**Finding the pressure that gives MnFeNiPt (Cmmm) the wanted maximum atomic spin moment**

The aim here is to find the pressure at which the maximum atomic spin moment of MnFeNiPt (Cmmm) reaches 2.33 μB, within 0.01 μB. The calculations use LDA in VASP. The settings available for the runs were 0, 1.5, 3 and 4.5 GPa, and no others.

At 4.5 GPa, the first calculation gives 2.29 μB. Because the starting setting was already at the edge of the range, a result that is too low leaves the search with only one direction to move in. Trying 1.5 GPa next gives 2.36 μB. A linear estimate from the last two runs puts the target near 2.8 GPa, so we run at 3 GPa, the closest setting available, and get 2.33 μB. That is close enough to the target of 2.33 μB, and the search stops after three runs.